The question is which shear strain between [001] and [010] gives CoNiSi2 (Pmm2) a mean nearest-neighbour distance of 2.3506 Å, to within 0.0007 Å, and it is answered by PBE calculations in VASP. Calculations are available only at 0, +1.5, +3 and +4.5 %, so the answer has to be chosen from among these settings.

The search opens with a run at 0 %, which gives 2.3556 Å.

We started at one end of the available settings, and the value there is too high. Only the settings on the opposite side can help, so the next run uses +3 % and yields 2.3493 Å.

The results at 0 % and +3 % lie on either side of the target. A run at +1.5 %, between these settings, gives 2.3527 Å.

The search therefore stops without success. The results for +1.5 % and +3 %, two neighbouring settings, enclose 2.3506 Å, but neither is within the tolerance. We report +3 % as the closest, with 2.3493 Å, and note that a straight line between the two results reaches the target at about +2.4 %.